Setting the mean nearest-neighbour distance of CdSiSbN (P3m1) by varying the pressure

We determine the pressure at which CdSiSbN (P3m1) has a mean nearest-neighbour distance of 2.0464 Å. The tolerance is 0.0004 Å. Calculations use PET-OMAD-S+D3(BJ) as implemented in UPET 0.3.1. Calculations are available only at 0, 0.5, 1 and 1.5 GPa.

The initial setting is 0 GPa. It yields 2.0520 Å. The result to date is too high. The next step follows from the fact that pressure usually brings the atoms closer together. Setting 0.5 GPa gives 2.0491 Å. A straight line through the last two runs reaches the target near 0.97 GPa. The nearest available setting is 1 GPa. It gives 2.0463 Å. With this result inside the tolerance, the search stops.